We search 14 crystals of space group I4/mmm that contain nitrogen for a longitudinal speed of sound of 9.1 km/s, within 0.1 km/s, using PET-MAD-S 1.6 calculations in UPET 0.3.1, one candidate after another.

Below, the known mean atomic mass of each candidate is listed:

```
candidate  mean atomic mass (u)
Hf4TiN5                   83.19
Sc3InN4                   38.21
ZrHf4N5                   87.52
Sc2GaN3                   33.61
Zr2N2O                    45.29
HfTi2N3                   52.71
Ti2VCN2                   31.12
Sc2InN3                   41.13
Ti2Nb2CN3                 41.95
Nb4CN2                    58.81
Sc2AlN3                   26.49
Hf3C2N                    95.58
YSc2N3                    36.81
Zr3CN2                    52.28
```

Among crystals of space group I4/mmm that contain nitrogen, earlier results show that a higher mean atomic mass mostly goes with a lower longitudinal speed of sound. We use this to choose the next candidate. We start with Ti2Nb2CN3. Its longitudinal speed of sound comes out as 8.1 km/s. Too low. A lower mean atomic mass is needed, so Sc2AlN3 (26.49 u) is next, giving 10.1 km/s. Drawing a straight line through the last two results gives a mean atomic mass of about 34.22 u. The closest remaining candidate is Sc2GaN3, at 33.61 u, which gives 8.7 km/s. A straight line through the last two results puts the target at a mean atomic mass of about 31.58 u. Among the candidates left, Ti2VCN2 comes nearest (31.12 u), and it gives 9.1 km/s. Ti2VCN2 meets the target of 9.1 km/s with 9.1 km/s, after four runs.